## Which pressure gives Cd5TeSeS3 (Imm2) the wanted density

The task is to find the pressure that brings the density of Cd5TeSeS3 (Imm2) to 4.94 g/cm³ within 0.04 g/cm³. I use vdW-DF in SIESTA 5.4.2 for each run. I can only carry out calculations at 0, 2, 4, 6 and 8 GPa and at no other setting.

A first run at 0 GPa yields 4.84 g/cm³. The result is too low. I know that pressure raises the density, so the next setting is 4 GPa. It gives 5.20 g/cm³. A straight line through the last two runs reaches the target at about 1.1 GPa. The nearest available setting is 2 GPa, which gives 5.03 g/cm³. The target of 4.94 g/cm³ lies between the results for 0 GPa and 2 GPa, which are neighbouring settings, but neither result is within the tolerance. The closest is 2 GPa, with 5.03 g/cm³. A straight line between the two results reaches the target at about 1.1 GPa.